The task is to find, among 10 crystals that contain carbon, a crystal with a mean nearest-neighbour distance of 2.209 Å, within 0.020 Å. We calculate the mean nearest-neighbour distance for one candidate after another, with PBEsol in CP2K 2026.2. Each candidate comes with a known mean atomic mass, listed here.

<table>
<tr><th>candidate</th><th>mean atomic mass (u)</th></tr>
<tr><td>GeSn3C2 (C222_1)</td><td>75.5</td></tr>
<tr><td>Ta4Ge3C (P-43m)</td><td>119.2</td></tr>
<tr><td>Ti3SnC (Pm-3m)</td><td>54.9</td></tr>
<tr><td>ZrSiC2 (R3m)</td><td>35.8</td></tr>
<tr><td>Si3SnC2 (P321)</td><td>37.8</td></tr>
<tr><td>W6C5 (C2/m)</td><td>105.7</td></tr>
<tr><td>TiAl2W3C2 (P3m1)</td><td>84.7</td></tr>
<tr><td>TaC (WC type)</td><td>96.5</td></tr>
<tr><td>Si3GeC4 (R3m)</td><td>25.6</td></tr>
<tr><td>B4C (R-3m)</td><td>11.1</td></tr>
</table>

In earlier results for crystals that contain carbon, crystals whose mean atomic mass is higher mostly have a mean nearest-neighbour distance that is larger. This gives us a reasonable order in which to try the candidates. We start the search with W6C5 and obtain 2.139 Å. This is too low, so we turn to a crystal with a higher mean atomic mass: Ta4Ge3C, whose mean atomic mass is 119.2 u. It gives 2.221 Å. With this, the target of 2.209 Å is met, and the search among the crystals ends.